Finding the biaxial strain in the (11-20) plane that gives CdSnO3 (R32) the desired minimum direct gap

Calculations with PBE in CP2K 2026.2 were used to determine at which biaxial strain in the (11-20) plane the minimum direct gap of CdSnO3 (R32) comes to 0.698 eV, within 0.005 eV. Before these calculations, all structures were relaxed with PBEsol. Runs are available at -1.6, -0.8, 0, +0.8 and +1.6 % and at no other settings, which means the setting in question can only be one of these.

Starting at 0 %, the calculation gives 0.682 eV. Since the value is too low and one run cannot indicate the direction, a second calculation is carried out at -1.6 %, with a result of 0.707 eV. From a straight line through the last two runs, the target should be reached at about -1.02 %. The next run is therefore made at -0.8 %, the nearest setting available, and gives 0.695 eV. Since the value is within the tolerance, the search ends at this run, having used three runs in total.